**Looking through indium vacancies in crystals that contain phosphorus for a set value of defect formation energy**

Aim: find among 13 indium vacancies in crystals that contain phosphorus one whose defect formation energy is 2.166 eV, within 0.100 eV. Candidates are run one by one with PET-OMat-S in UPET 0.3.1.

For each candidate, the outward shift of the neighbours from previous calculations is listed below.

| candidate | crystal structure | defect | mean outward shift of neighbours (Å) |
|---|---|---|---|
| In4AsP3 | R3m | In vacancy (site 3 of 4), +1% biaxial strain in the (0001) plane, cell of 31 atoms | -0.18 |
| AlIn2PN2 | Cm | In vacancy (site 3 of 4), cell of 35 atoms | -0.20 |
| AlIn2AsP2 | P3m1 | In vacancy (next to 1 As and 3 P), cell of 23 atoms | -0.21 |
| Al3InP4 | P-43m | In vacancy, cell of 31 atoms | -0.16 |
| In5Sb2AsP2 | R3m | In vacancy (next to 1 P and 3 Sb), cell of 29 atoms | -0.54 |
| Al3In3As5P | P3m1 | In vacancy (site 1 of 3), cell of 35 atoms | -0.14 |
| GaInSbP | R3m | In vacancy, cell of 27 atoms | -0.48 |
| GaInAsP | P3m1 | In vacancy (next to 4 As), cell of 31 atoms | -0.37 |
| AlGaInP3 | P3m1 | In vacancy, cell of 23 atoms | -0.20 |
| GaIn2As2P | Cm | In vacancy (next to 3 As and 1 P), cell of 35 atoms | -0.30 |
| AlGa2In3P6 | Pm | In vacancy (site 3 of 3), cell of 23 atoms | -0.18 |
| Al4In2PN5 | P3m1 | In vacancy (4-fold site), cell of 35 atoms | 0.19 |
| GaIn3P4 | R3m | In vacancy (site 2 of 3), cell of 31 atoms | -0.13 |

As a guide: in earlier results for indium vacancies in crystals that contain phosphorus, a larger outward shift of the neighbours usually came with a higher defect formation energy.

We begin with the In vacancy in GaInSbP. Its defect formation energy is calculated as 0.649 eV. Since that is too low, the In vacancy in AlIn2PN2 is run next for its larger outward shift of the neighbours (-0.20 Å). It gives 3.745 eV. On a straight line through the last two results, the target would lie at an outward shift of the neighbours of roughly -0.34 Å. Among the remaining candidates the In vacancy in GaInAsP comes closest, with -0.37 Å. It gives 2.184 eV. This crystal is the one sought, and the search ends.